Setting the band gap of Sc3AlN4 (C2/m) through the choice of biaxial strain in the (001) plane

Using VASP with vdW-DF-cx, we change the biaxial strain in the (001) plane for Sc3AlN4 (C2/m) until its band gap lies within 0.005 eV of 0.146 eV. Before the property calculations, each structure was relaxed with PBEsol. Calculations are limited to the settings -2.4, -1.6, -0.8 and 0 %.

A first calculation at 0 % yields 0.246 eV. The first run used an end setting of the range and its result was too high, so only settings on one side remain. The next is -0.8 %, which gives 0.230 eV.

The value moved toward the target without reaching it. Going further, to -1.6 %, gives 0.192 eV. A straight line through the last two runs reaches the target near -2.57 %. The nearest available setting is -2.4 %, which gives 0.148 eV. That meets the target 0.146 eV within the tolerance. Search complete after four runs.